This study addressed the pressure required for a mean nearest-neighbour distance of 3.037 Å in CsNaS (P4/nmm), within 0.003 Å. The mean nearest-neighbour distance was calculated with PET-MAD-S 1.6 using UPET. Only the settings 0, 0.5, 1 and 1.5 GPa were available for the calculations.

The search began at 0 GPa, which gave 3.083 Å. Because pressure usually brings the atoms closer together and the last result was too high, the search proceeded to 0.5 GPa. This run gave 3.060 Å.

A linear estimate based on the last two runs gave about 1.00 GPa, and the next calculation was made at the nearest setting, 1 GPa. It gave 3.038 Å. The target of 3.037 Å was thus met within the tolerance, and no further runs were made.